Target for SiO2 (P3_221): a density of 3.2 g/cm³, within 0.1 g/cm³. I vary the pressure and calculate each setting with PBEsol in the unnamed code. My calculations are restricted to 0, 4, 8 and 12 GPa, so the answer has to come from those runs.

First run at 8 GPa: 3.0 g/cm³.

The last result is too low, and pressure raises the density. I therefore chose 12 GPa as the next setting. Result: 3.2 g/cm³.

The result matches the target of 3.2 g/cm³ closely enough, so I end the search.